Tuning the lattice parameter a of ZrB2 (P6/mmm) by pressure

Target: a lattice parameter a of 3.132 Å for ZrB2 (P6/mmm), with a tolerance of 0.002 Å. The setting to vary is the pressure, and the calculations use LDA in SIESTA. Only the settings 0, 2.5, 5, 7.5 and 10 GPa are available, so the search is limited to these values.

The search opens with a run at 0 GPa, which gives 3.140 Å.

So far the result is too high. We know that pressure usually shortens the lattice parameters, so the next run uses 2.5 GPa. It gives 3.131 Å. The value lies within the tolerance of the target, so no further runs are needed.